This section searches 11 crystals that contain germanium for a band gap of 4.77 eV, with a tolerance of 0.20 eV. We compute the band gap of one candidate after another with SCAN in VASP. All structures enter these calculations after a prior relaxation with r2SCAN. The table below gives the known mean atomic mass of each candidate.

```
candidate            mean atomic mass (u)
TiSi2GeO8 (P3m1)                     25.4
Zr2Ti2Si5Ge3 (C2)                    53.0
Mo2Si3Ge (Aem2)                      58.1
Ca3HfGeO7 (I4mm)                     40.3
SrGeTeS6 (P312)                      53.4
Sc2GeTe2Se2 (I-4m2)                  82.2
SrPd2Ge2 (I4/mmm)                    89.1
Ta4V6SiGe (P-3m1)                    94.2
WSiGeO6 (P2)                         42.3
ZrSiGeO6 (P2)                        32.0
GeSiC2 (P3m1)                        31.2
```

The choice of the next candidate follows a trend seen in earlier results for crystals that contain germanium: a higher mean atomic mass mostly comes with a smaller band gap.

The search starts with SrGeTeS6. Its band gap is 0.34 eV. Too low a value calls for a lower mean atomic mass. With 31.2 u, GeSiC2 fits, and its calculation yields 0.00 eV. Here GeSiC2 departs from the expected trend and moves away from the target, so more than the mean atomic mass matters. The search continues. Since the result falls short of the target, the next candidate has a lower mean atomic mass. We take TiSi2GeO8 (25.4 u) and find 4.87 eV. The result meets the target of 4.77 eV, so this crystal is the one sought.